The aim is to find the biaxial strain in the (0001) plane that brings the mean nearest-neighbour distance of AlCo2Pb2 (P-3m1) to 2.503 Å within 0.001 Å, using LDA calculations performed in VASP. The available runs are restricted to the settings -1, 0, +1 and +2 %.

The first run, at 0 %, gives 2.515 Å.

As the current value is too high and stretching a crystal usually moves its atoms apart, the search moves to -1 %. The result there is 2.503 Å.

The value is within the tolerance of the target, so the search stops here, after two runs in total.